Using PBEsol in GPAW 26.7.0, we search for the biaxial strain in the (001) plane at which the strain normal to the plane of Cu2S (Pn-3m) lies within 0.600 % of 3.044 %. The setting cannot be varied freely here, because results can be obtained at -3, -1.5, +1.5 and +3 % and at no other values.

We begin at +1.5 % and obtain −2.919 %. So far the value is too low. Since a crystal that is stretched in a plane usually gets thinner across it, the next setting should lie on the side that corrects this, and we therefore try −1.5 %, which gives 2.891 %. This is within the tolerance of the target, so the search ends here.